The question here is which of 11 films that contain nitrogen reaches an ionisation energy of 5.439 eV, within 0.100 eV. Candidates are calculated one after the other with PBE, using VASP.

Listed below is the mean nearest-neighbour distance for each candidate, known from calculations carried out earlier.

| candidate | crystal structure | film | mean nearest-neighbour distance (Å) |
|---|---|---|---|
| Li2SnN2(10-11) | P-3m1 | 7.6 Å | 2.1184 |
| SrMg2N2(11-20) | P-3m1 | 7.3 Å | 2.1865 |
| LiPN2(110) | I-42d | 8.1 Å | 1.7137 |
| GaAl3N4(11-20) | P3m1 | 4.7 Å | 1.8425 |
| ZnSiN2(11-20) | P3m1 | 7.7 Å | 1.7750 |
| Sc2AlIn2N5(010) | Imm2 | 6.8 Å | 2.1934 |
| Ga3AlN4(11-20) | P3m1 | 6.4 Å | 1.8730 |
| ScAl4N5(10-10) | – | 14 Å, Sc at the surface | 1.9065 |
| ZrWN2O2(010) | Pc | 15.3 Å | 1.9371 |
| Si2N2O(010) | Cmc2_1 | 5.5 Å | 1.6406 |
| AlGaInN3(100) | – | 10 Å, Ga at the surface | 1.9469 |

Within films that contain nitrogen, previous results show an opposite trend between the two properties: as the mean nearest-neighbour distance increases, the ionisation energy mostly decreases. The next candidate is chosen with this in mind.

For the first candidate, Li2SnN2(10-11), the calculation gives 3.874 eV. The last result is too low, so a crystal with a smaller mean nearest-neighbour distance is next: GaAl3N4(11-20), whose mean nearest-neighbour distance is 1.8425 Å. It gives 5.394 eV. With this result the search is complete. It took two runs in total.